Screening films that contain tellurium for a given electron affinity

This section searches 9 films that contain tellurium for a crystal with an electron affinity of 4.35 eV, allowing a deviation of 0.05 eV. Calculations with rev-vdW-DF2 in VASP 6.6.1 are carried out for one candidate after another. The atomic positions and cell shapes were optimized in advance with another method, PBEsol. The following table summarizes the band gap of the candidates, as obtained in earlier calculations.

```
candidate	crystal structure	film	band gap (eV)
ZnTe(10-10)	wurtzite	14.8 Å	1.53
PbTe(001)	rock salt	12.9 Å	1.04
TeSe5(100)	C2	15.8 Å	0.36
In2TeS(100)	Pmn2_1	6.3 Å	0.19
Ge3TeSeS(010)	Cm	7.9 Å	0.74
LiSbTe2(100)	P-42_1m	7.3 Å	0.85
Ge4Sn2Te3Se3(010)	Cm	6.3 Å	0.51
InTlTe2(101)	I4/mcm	8.1 Å	0.83
Pb2TeS(110)	P4/mmm	6.3 Å	0.86
```

Earlier results for films that contain tellurium indicate that the band gap and the electron affinity mostly move in opposite directions. Candidates with a larger band gap are therefore expected to have a smaller electron affinity.

1. The search begins with PbTe(001), and the calculation gives 3.69 eV.
2. The value falls short of the target. The next choice is Ge4Sn2Te3Se3(010), which has a smaller band gap of 0.51 eV, and the calculation gives 4.38 eV.

This crystal meets the target of 4.35 eV within the tolerance, and the search ends after two runs.